The task: find, among 12 films that contain copper, a crystal whose work function is 3.864 eV within 0.050 eV. We run PBEsol in VASP, one candidate at a time. Here is the mean nearest-neighbour distance of each candidate, as found in earlier calculations.

| candidate | crystal structure | film | mean nearest-neighbour distance (Å) |
|---|---|---|---|
| TiCu2(001) | Cmcm | 6.5 Å | 2.5482 |
| InCuO2(10-10) | R-3m | 5.7 Å | 1.8604 |
| AlCuAg2(11-20) | P3m1 | 5.7 Å | 2.5172 |
| Ni2Cu2Rh(001) | – | 12 Å, Rh at the surface | 2.4687 |
| NiCu2Sn(100) | Pmn2_1 | 8.5 Å | 2.5513 |
| Cu2IN(100) | C2 | 9.4 Å | 1.9830 |
| Cu3Pt2(10-11) | R-3m | 6.9 Å | 2.4913 |
| LiZr4CuPt2(110) | – | 9 Å, Li at the surface | 2.8182 |
| Al3CuRu(110) | I4mm | 8.8 Å | 2.5268 |
| NiCu(110) | P4/nmm | 7.0 Å | 2.4093 |
| CuPt(11-20) | R-3m | 9.5 Å | 2.5752 |
| Zn2Cu5(001) | C2/m | 5.8 Å | 2.4488 |

Earlier results for films that contain copper show that those with a larger mean nearest-neighbour distance mostly have a smaller work function. We use this to choose the next candidate.

Starting with Al3CuRu(110), we get 4.513 eV. Too high, which points to a larger mean nearest-neighbour distance. LiZr4CuPt2(110), at 2.8182 Å, gives 3.864 eV. That is close enough to 3.864 eV. This crystal is the answer, and the search took two runs.